At which biaxial strain in the (001) plane does the mean nearest-neighbour distance of W3O8 (Cmmm) reach 1.907 Å, within 0.001 Å? This is determined here through PBE calculations in GPAW 26.7.0. The admissible settings are limited to -1.5, -0.75, 0, +0.75 and +1.5 %.

A first calculation is made at 0 %, with the result 1.921 Å. At this stage the result is too high. It is known that stretching a crystal usually moves its atoms apart. The search therefore moves to -0.75 %, where the value is 1.914 Å. A straight line through the last two runs reaches the target at about -1.50 %. The nearest available setting, -1.5 %, gives 1.907 Å. This meets the target within the tolerance. The search concludes after three runs.